Which of the crystals of four elements has the wanted elastic constant C44

Among 10 crystals of four elements, we look for one with an elastic constant C44 of 31 GPa, within 2 GPa. The elastic constant C44 is calculated for one candidate at a time with PET-MAD-S 1.6 in UPET. The table below gives the mean nearest-neighbour distance for each candidate, taken from earlier calculations.

```
candidate,mean nearest-neighbour distance (Å)
ScAlGa2N4 (P-42m),1.9443
Be4CdSe2S3 (R3m),2.1639
Al3In3Sb4As2 (P3m1),2.6176
InAuPtSn (P3m1),2.7454
CuGeAsSe (R3m),2.3704
GaIn2As2P (P3m1),2.5131
Mg3Zn3Se2S4 (R3),2.3878
K2Pb2SbP (P3m1),3.0402
AlGa3In2N6 (P3m1),1.9586
LiAlPtSn (F-43m),2.7539
```

Earlier results for crystals of four elements show that those with a larger mean nearest-neighbour distance mostly have a lower elastic constant C44. This trend guides the choice among the candidates.

We start with ScAlGa2N4. Its elastic constant C44 is 120 GPa.

The result is above the target. Turning to a crystal with a larger mean nearest-neighbour distance, we pick LiAlPtSn (2.7539 Å) and get 32 GPa.

That result lies within the tolerance, which makes this crystal the one being sought. The search ends after two runs.